Calculations with PET-MAD-S 1.6 in UPET determine the share of B replaced by Al at which Mg3B2S6 (Pnnm) has a volume per atom of 18.405 Å³, to within 0.100 Å³. The available settings are limited to 0, 25, 50, 75 and 100 %.

Run 1 at 75 % yields 20.010 Å³. Since the value is too high and a single run gives no direction, the next run is at 25 %. Result: 18.976 Å³. Right direction, too short a step. The next run, at 0 %, gives 18.430 Å³. This meets the target of 18.405 Å³ within tolerance, so no further runs are needed.